**FeNi3 (R-3m): finding the strain along [11-20] under uniaxial stress for a given volume per atom**

Search for the strain along [11-20] under uniaxial stress that brings the volume per atom of FeNi3 (R-3m) to 10.803 Å³, within 0.008 Å³. The values are calculated with EAM in LAMMPS. The set of possible settings is fixed. It consists of -2, -1, 0, +1 and +2 %.

First run: 0 %, giving 10.733 Å³. Because stretching a crystal usually gives it more volume and the current value is too low, the next setting to try is +1 %. This yields 10.771 Å³. A straight line through the last two runs reaches the target at about +1.8 %. The nearest available setting is +2 %. It gives 10.806 Å³. The result is close enough to the target 10.803 Å³. No further run is needed.